### Finding a crystal with a chosen defect formation energy among nitrogen interstitials

Which of 8 nitrogen interstitials has a defect formation energy of -0.6 eV, within 0.1 eV? To answer this, the defect formation energy is calculated for one candidate at a time with SevenNet-0 in SevenNet. Values of the maximum shift of a host atom for all candidates, obtained in earlier calculations, are collected in the table below.

| candidate | crystal structure | defect | max. shift of a host atom (Å) |
|---|---|---|---|
| Hf5CN4 | I4/m | N interstitial, cell of 31 atoms | 0.36 |
| Nb3Sn | Pm-3n | N interstitial, cell of 33 atoms | 0.16 |
| Cu2Ir | CdI2 type | N interstitial, −1.5% biaxial strain in the (0001) plane, cell of 28 atoms | 0.20 |
| Nb15In | Pm-3m | N interstitial, cell of 33 atoms | 0.41 |
| ZrCo2 | cubic Laves | N interstitial, cell of 25 atoms | 0.45 |
| Pt | fcc | N interstitial, cell of 28 atoms | 0.23 |
| ZnGeN2 | R3m | N interstitial, cell of 29 atoms | 0.66 |
| ZrC | rock salt | N interstitial, cell of 33 atoms | 0.55 |

Among nitrogen interstitials, a larger maximum shift of a host atom has mostly gone with a higher defect formation energy in earlier results, and the choice of candidates is guided by this. For the N interstitial in Nb15In, the first candidate, the defect formation energy comes out at -2.0 eV. The value is too low. A crystal with a larger maximum shift of a host atom is taken next, the N interstitial in ZrC (0.55 Å), and gives 2.1 eV. A linear estimate based on the last two results puts the required maximum shift of a host atom at about 0.46 Å. The nearest candidate left is the N interstitial in ZrCo2, with 0.45 Å, and the calculation gives -0.4 eV. Summary of the unsuccessful search: according to the rule used and the results to date, the required maximum shift of a host atom lies between 0.41 Å and 0.45 Å. No candidate left untried falls in that range. Closest value: -0.4 eV, obtained for the N interstitial in ZrCo2.